Aim: find the pressure at which Sr2HfRuO6 (P4/mmm) has a volume per atom of 12.6 Å³, within 0.1 Å³. The runs use PBE in VASP 6.6.1. The set-up allows 0, 2.5, 5 and 10 GPa only, so any answer has to come from one of these.

Starting at 0 GPa, the result is 13.3 Å³. 5 GPa was chosen next because pressure lowers the volume per atom and the last value was too high. It comes out at 12.9 Å³. Drawing a straight line through the last two points puts the target near 8.8 GPa. We run the nearest available setting, 10 GPa, and get 12.6 Å³. This meets the target of 12.6 Å³ to within the tolerance, and the search ends.